### Finding the pressure that gives WP2 (C2/m) a target lattice parameter a

We ask at which pressure the lattice parameter a of WP2 (C2/m) reaches 8.505 Å, within 0.004 Å, and answer with PBE calculations in VASP. Runs are available at 0, 1.5, 3, 4.5 and 6 GPa and at no other setting.

At 4.5 GPa, the first calculation yields 8.470 Å. With the value too low, the study turns to the side that the physics favours, because pressure usually shortens the lattice parameters. It runs 1.5 GPa and obtains 8.507 Å. The value is close enough to the target, so the search concludes after two runs.